# Screening crystals that contain niobium for a target formation energy

Which of 13 crystals that contain niobium has a formation energy of -0.8228 eV/atom, within 0.0900 eV/atom? We calculated the formation energy with r2SCAN in the unnamed plane-wave code, one candidate at a time.

For all candidates, the mean atomic mass is known in advance, as listed below.

```
candidate            mean atomic mass (u)
TaNb3C3 (R3m)                        70.8
ZrHfNb2N4 (Cmmm)                     63.9
Nb2Ge2SnC (I-4m2)                    77.0
TaNb7C2N2 (Pm)                       73.6
ZrNbPb2O6 (P4/mmm)                   69.5
NbAlCuRh (P4mm)                      71.6
NbAlRh2 (P4/mmm)                     81.4
HfNbMoC (P-6m2)                      94.8
NbRuO4 (I-4m2)                       43.0
NbInO4 (P-4m2)                       45.3
HfTi2Ta2NbN6 (Pmm2)                  67.8
KNb2BiO6 (Fm-3m)                     53.0
LaNbAlPbO6 (F-43m)                   56.2
```

Among crystals that contain niobium, a higher mean atomic mass has mostly been found together with a higher formation energy in earlier results, and the selection of candidates was guided accordingly.

We began with NbInO4, for which the formation energy is -2.3812 eV/atom.

With the value below the target, the search moved to ZrNbPb2O6, a crystal with a higher mean atomic mass (69.5 u), which gives -2.3974 eV/atom.

The value for ZrNbPb2O6 departs further from the target, against the expected trend, so the mean atomic mass evidently does not determine the outcome alone. Since the result is too low, NbAlRh2, whose mean atomic mass is higher at 81.4 u, was calculated next, giving -0.8389 eV/atom.

The result lies within the tolerance, and this crystal is therefore the one sought.